Finding a crystal with a chosen band gap among crystals of space group Pc

Out of 15 crystals of space group Pc, the goal is one with a band gap of 3.495 eV, within 0.100 eV. Candidates are calculated one after another with PBE in CP2K. The crystal structures were relaxed beforehand with PBEsol, not with the method used for these values.

Here are the candidates with their mean atomic mass, which is known beforehand.

```
candidate,mean atomic mass (u)
TaAlO4,45
SiGeO4,27
Nb2AsP,73
ZrTiO4,34
HfVO4,49
BaHg2Si2Se7,96
Zn2SiGeN4,36
ZrHfSe4,98
ZrHfS4,66
Mg2SiGeN4,26
HfNbO4,56
MgZnSi2N4,25
Zr2TaNbC2N2,64
CaZrCu2S4,48
TaNbP2,84
```

A rule of thumb from earlier work on crystals of space group Pc: where the mean atomic mass is higher, the band gap is mostly smaller. This guides the choice here.

For Zr2TaNbC2N2, the first one tried, the band gap is 0.000 eV. Too low. A lower mean atomic mass should help, so MgZnSi2N4 is next, with a mean atomic mass of 25 u, and it gives 3.593 eV. So this crystal is the one, found after two runs.